**Finding the pressure that gives ZrHfO4 (P4/mmm) a target density**

We search for the pressure at which the density of ZrHfO4 (P4/mmm) reaches 8.593 g/cm³ within 0.020 g/cm³, computing each run with MACE-MPA-0 in MACE 0.3.16. We restrict the calculations to the settings 0, 5, 10 and 15 GPa, since the setup admits no others.

At 0 GPa, the first calculation yields 8.274 g/cm³.

The current value is too low. Since pressure raises the density, the search moves to 5 GPa, which gives 8.440 g/cm³.

A straight line through the two latest runs points to about 9.6 GPa. The closest available setting, 10 GPa, returns 8.595 g/cm³.

This lies within the tolerance, and the search ends after three runs.